# Searching crystals that contain tantalum for a given bulk modulus

Which of these 12 crystals that contain tantalum has a bulk modulus of 85.32 GPa, within 10.00 GPa? We calculate the bulk modulus one candidate at a time with PET-OMat-S in UPET. Earlier calculations provide the mean nearest-neighbour distance for every candidate, listed in the following table.

| candidate | mean nearest-neighbour distance (Å) |
|---|---|
| Ta3Nb4N7 (I4mm) | 2.1957 |
| Ta3Al2W3C4 (P-3m1) | 2.2686 |
| TaNbN2 (Amm2) | 2.2344 |
| TaNb3P4 (Cmmm) | 2.5367 |
| Ta4CN (P2_1/m) | 2.1852 |
| TaNb3C4 (C2/m) | 2.2367 |
| TaNb3N4 (Pmm2) | 2.2352 |
| Zr2TiTaSi8 (C222) | 2.6081 |
| Ta6NbC7 (Immm) | 2.2314 |
| LiScTa (P6_3/mmc) | 2.7313 |
| TaAl12 (Im-3) | 2.7693 |
| Ta2W4CN5 (P3m1) | 2.1978 |

For crystals that contain tantalum, earlier results point to a pattern: when the mean nearest-neighbour distance is larger, the bulk modulus is mostly lower. We choose candidates with that in mind. For Ta6NbC7, the first candidate, the bulk modulus is 314.05 GPa. Too high. We move to a larger mean nearest-neighbour distance and take TaAl12, with 2.7693 Å, which gives 83.11 GPa. The search stops with this crystal, since it is the one we were looking for.